I searched 14 crystals that contain gallium for an effective hole mass of 0.300 mₑ, with a tolerance of 0.020 mₑ, calculating one candidate at a time with PBEsol+D3 in SIESTA.

For each candidate, the band gap is known from earlier calculations and is shown below.

| candidate | band gap (eV) |
|---|---|
| Ga3AlAs4 (I-42m) | 0.898 |
| Al2GaIn3N6 (Cm) | 0.738 |
| AlGa2In3N6 (Cm) | 0.514 |
| Ga6Sb2AsP3 (P1) | 0.542 |
| AlGa2As3 (P3m1) | 0.872 |
| Ga3AlN4 (P3m1) | 2.381 |
| GaAlP2 (P3m1) | 1.395 |
| AlGaAg2O4 (P-6m2) | 0.977 |
| AlGa2Sb3 (P3m1) | 0.362 |
| GaAg2BTeSe3 (P1) | 0.983 |
| Ga2In2Se3S (P3m1) | 0.380 |
| GaAgTe2 (I-42d) | 0.392 |
| Ga5Sb4P (I-4) | 0.335 |
| Ga6SbAs2P3 (Cm) | 0.463 |

Earlier results for crystals that contain gallium suggest that the effective hole mass is mostly larger when the band gap is larger. That guided my choice.

The first candidate is Ga2In2Se3S, and its effective hole mass comes out as 0.140 mₑ. To bring the value up, Al2GaIn3N6 is chosen for its larger band gap (0.738 eV). Result: 0.287 mₑ. So this crystal is the answer, after two runs.